## Searching crystals with the wurtzite structure for a wanted minimum direct gap

Using PySCF with PBE0, I went through 8 crystals with the wurtzite structure one at a time to find one with a minimum direct gap of 1.3 eV, within 0.1 eV. All structures come from an earlier relaxation with PBEsol.

For reference, the mean atomic mass of each candidate, known beforehand:

\begin{tabular}{lr}
\hline
candidate & mean atomic mass (u) \\
\hline
InN & 64.4 \\
GaSb & 95.7 \\
AlP & 29.0 \\
AlSb & 74.4 \\
AlN & 20.5 \\
AlAs & 51.0 \\
BAs & 42.9 \\
CuCl & 49.5 \\
\hline
\end{tabular}

The choice leans on earlier results for crystals with the wurtzite structure, where a higher mean atomic mass has mostly meant a smaller minimum direct gap.

Candidate 1 is AlAs, with a minimum direct gap of 3.2 eV. That's too high, so next is a crystal with a higher mean atomic mass: AlSb, at 74.4 u. It gives 2.3 eV. Too high. Going to a higher mean atomic mass, I picked GaSb (95.7 u), which gives 1.3 eV. This result fits, so this crystal is the answer and the search ends.